Finding the biaxial strain in the (0001) plane that gives AlGa3O6 (R3) a chosen density

The aim here is to find the biaxial strain in the (0001) plane at which the density of AlGa3O6 (R3) reaches 5.136 g/cm³, to within 0.020 g/cm³. This was done with calculations using GFN1-xTB in tblite 0.8.0. For this part of the report, the only settings that could be modelled were -1.5, 0, +1.5 and +3 %.

Starting at 0 % gives a value of 5.340 g/cm³.

It is known that stretching a crystal usually lowers its density. As the result up to this point was too high, this pointed towards +1.5 %, which gave 5.238 g/cm³.

A straight line through the last two runs reaches the target at about +3.0 %. The nearest available setting is +3 %, which gives 5.141 g/cm³.

This is within the tolerance, so the search ended here.